Target: a band gap of 1.027 eV, within 0.100 eV, among 10 crystals that contain aluminium. Candidates were calculated one by one with vdW-DF3-opt2 in Quantum ESPRESSO. Previous calculations provide the formation energy for every candidate, listed below.

```
candidate          formation energy (eV/atom)
Al3Ga2InP6 (P3m1)                       −0.47
Al3Ga2InN6 (P3m1)                       −0.94
Ti2Al (P6_3/mmc)                        −0.32
AlCu5Au2 (I4/mmm)                       −0.10
AlB2 (P6/mmm)                           −0.05
GaAlN2 (Cmmm)                           −1.03
ScAl2B3N6 (P31m)                        −1.03
MgAl2Se4 (R-3m)                         −0.98
Al4P3N (Pm-3m)                          −0.27
AlGaW2S8 (Cm)                           −0.73
```

Among earlier results for crystals that contain aluminium, those with a higher formation energy mostly have a smaller band gap, which guides the choice here.

First up is AlCu5Au2: its band gap comes out at 0.000 eV.

Too low. A lower formation energy should help, so Al3Ga2InP6 (−0.47 eV/atom) comes next, giving 1.005 eV.

That identifies the crystal sought, and no further candidates are needed.